### Crystals of three elements: selection by electronic permittivity

Target: electronic permittivity of 2.345, tolerance 0.200, among 10 crystals of three elements. Electronic permittivity is computed per candidate, using PBE in VASP 6.6.1. For each candidate, band gap is already known from earlier calculations:

| candidate | structure | band gap (eV) |
|---|---|---|
| Al5GaP6 | Pmm2 | 1.61 |
| K3NaTe2 | P-4m2 | 2.03 |
| CaSnF6 | R-3 | 5.39 |
| NbBO4 | I4_1/amd | 2.65 |
| YGaN2 | R-3m | 1.60 |
| NaH2N | Fddd | 1.89 |
| ScBN2 | P3m1 | 2.07 |
| TiSiO4 | P-6m2 | 3.81 |
| Mg4Te3Se | P3m1 | 1.95 |
| SrCdF4 | P4/mmm | 3.90 |

Among crystals of three elements, earlier results link a larger band gap to a lower electronic permittivity in most cases. The search uses this to pick the next candidate. The first crystal calculated is Al5GaP6, with an electronic permittivity of 8.523. The result is above target, so SrCdF4, with a larger band gap of 3.90 eV, is next. It gives 2.498. That matches the target of 2.345, so this crystal is the answer. Search closed after two runs.